# Screening crystals that contain vanadium by maximum zone-centre phonon frequency without LO shift

Which of 10 crystals that contain vanadium has a maximum zone-centre phonon frequency without LO shift of 389.94 cm⁻¹, within 20.00 cm⁻¹? Candidates are calculated one at a time, using PET-MAD-S 1.6 in UPET.

Known values of the volume per atom, from earlier calculations, are as follows:

| candidate | structure | volume per atom (Å³) |
|---|---|---|
| VC | rock salt | 8.9 |
| TaV6 | I4/mmm | 14.2 |
| Na2V3TeS6 | P-62m | 18.9 |
| HfVSiN | R3m | 13.2 |
| Sc2VN3 | P-3m1 | 10.2 |
| NbV2CN2 | Immm | 9.6 |
| V3WC4 | P-3m1 | 9.5 |
| V2W2Si5Ge3 | Pm | 13.6 |
| TaVSi2 | Cmmm | 14.3 |
| HfV2 | cubic Laves | 16.3 |

Among crystals that contain vanadium, a larger volume per atom mostly goes with a lower maximum zone-centre phonon frequency without LO shift. Earlier results show this. The choice of candidate follows it.

1. The first candidate is Sc2VN3. Its maximum zone-centre phonon frequency without LO shift comes out at 662.89 cm⁻¹.
2. The value lies above the target. A candidate with a larger volume per atom is needed. TaVSi2, at 14.3 Å³, gives 399.21 cm⁻¹.

This is the crystal that was looked for. The search took two runs.